Adjusting the biaxial strain in the (0001) plane to obtain a target mean nearest-neighbour distance for TiTaSi2 (R-3m)

To locate the biaxial strain in the (0001) plane giving a mean nearest-neighbour distance of 2.546 Å (within 0.001 Å) for TiTaSi2 (R-3m), a series of PBE calculations was run in VASP 6.6.1. The grid of settings comprised -1, 0, +1 and +2 % only.

Starting at 0 %, we obtained 2.550 Å. The value obtained so far was too high. Since stretching a crystal usually moves its atoms apart, the next run used -1 %, which gave 2.545 Å.

The value was within the tolerance, and the search was complete after two runs. Interpolation between the runs placed exactly 2.546 Å at about -0.80 %.